The task is to find the share of W replaced by Ta that brings the lattice parameter c of WSiGe (Cm) to 12.861 Å. A deviation of up to 0.020 Å is accepted. We use PBEsol in the unnamed code. The calculations can be done at 0, 25, 50, 75 and 100 % only.

The search begins at 0 %, with a result of 12.629 Å. The search started from an extreme setting. That run gave a value that was too low. All remaining settings therefore lie on one side. The next choice was 50 %, which gave 12.793 Å. The last two runs define a straight line. It meets the target near 71 %. The nearest setting we can use is 75 %, which gives 12.859 Å. This is within the tolerance, and the search ends.